Among 9 crystals of four elements, a crystal with a formation energy of -2.3372 eV/atom is sought, with a tolerance of 0.0500 eV/atom. Each candidate is calculated in turn, using PBEsol in the unnamed plane-wave code. The mean atomic mass of each candidate is already known and listed below.

| candidate | structure | mean atomic mass (u) |
|---|---|---|
| Li2CeYSe4 | C2/m | 69.8 |
| In3AgAs2Se2 | P-4m2 | 95.0 |
| CrHgPb2S4 | P4/mmm | 99.4 |
| TaMoCS | P3m1 | 80.2 |
| La2GaNiSb4 | P-4m2 | 111.7 |
| LaAl2RuO6 | R32 | 39.0 |
| GaIn7Sb7As | Cm | 112.5 |
| ZnAlGaSe4 | I-4 | 68.3 |
| Li2CdGeS4 | Pmn2_1 | 40.9 |

Among crystals of four elements, a higher mean atomic mass mostly goes with a higher formation energy, as earlier results show. The search uses this to choose the next candidate.

1. The first calculation is for ZnAlGaSe4. It yields a formation energy of -0.7066 eV/atom.
2. The result is above the target. The next candidate, LaAl2RuO6, has a lower mean atomic mass of 39.0 u and gives -2.3340 eV/atom.

The target was -2.3372 eV/atom, and this result lies within the tolerance. This crystal is therefore the one that was sought.